The band gap of crystals of three elements: a search for a given value

To identify which of 15 crystals of three elements reaches a band gap of 1.70 eV within 0.10 eV, the band gap is calculated candidate by candidate with r2SCAN+D3(BJ) as implemented in GPAW 26.7.0. Prior to these calculations, the structures were relaxed with r2SCAN. The following table gives the mean atomic mass of every candidate, which is known in advance.

```
candidate	structure	mean atomic mass (u)
Al2SeS2	Imm2	39.41
Ga5As2P3	C2	59.14
In2CdS4	Ama2	67.18
AlInP2	Cm	50.94
In2SbP	P3m1	95.59
Ag4TeSe5	I4/m	95.39
GeSnO4	P2_1/c	42.56
Na2SiO3	Cmc2_1	20.34
Cs3AuGe4	Pmmn	110.78
Na6ZnS4	P6_3mc	30.14
Sn2AsP	R3m	85.83
Al3GaP4	Cc	34.32
Ga3Sb2As	P3m1	87.94
MgCdCu4	I-4m2	65.15
Al2CO	P-4m2	20.49
```

The choice of candidates was guided by earlier results for crystals of three elements, according to which those with a higher mean atomic mass mostly show a smaller band gap.

The first crystal examined is GeSnO4, and its band gap is 1.83 eV. The result lies above the target. Accordingly, AlInP2, whose mean atomic mass of 50.94 u is higher, is calculated next and gives 1.92 eV. The rule of thumb is not borne out by AlInP2, whose result lies further from the target. Factors other than the mean atomic mass are evidently involved, and further candidates are calculated. To lower the result, a crystal with a higher mean atomic mass is selected: MgCdCu4 (65.15 u). Its calculation yields 0.00 eV. From a straight line through the last two points, the target is expected near a mean atomic mass of 52.57 u. Among those remaining, Ga5As2P3 (59.14 u) is nearest, and its calculation gives 1.78 eV. The target of 1.70 eV is reached within the tolerance, and the search was completed after four runs with this crystal.